# In search of the right share of Ga replaced by Al: the Poisson's ratio of Ga2Au (antifluorite)

Using SevenNet-l3i5 in SevenNet 0.13.0, I looked for the share of Ga replaced by Al at which the Poisson's ratio of Ga2Au (antifluorite) equals 0.411 to within 0.003. I could only run the calculations at 0, 25, 62.5, 87.5 and 100 %, so the answer has to come from those settings.

I started at 0 % and got 0.471. At the edge of the available range, the first setting gives a value above the target. The search is thus restricted to one side. Setting 25 % is tried next and yields 0.459. That step went the right way but not far enough, so I went further, to 62.5 %. It gives 0.433.

Fitting a straight line to the last two runs points to about 94 %. The nearest setting, 100 %, gives 0.405. The linear estimate from the last two runs is about 92 %. The nearest setting I can use is 87.5 %, which gives 0.412. This falls within the tolerance, and I stopped there.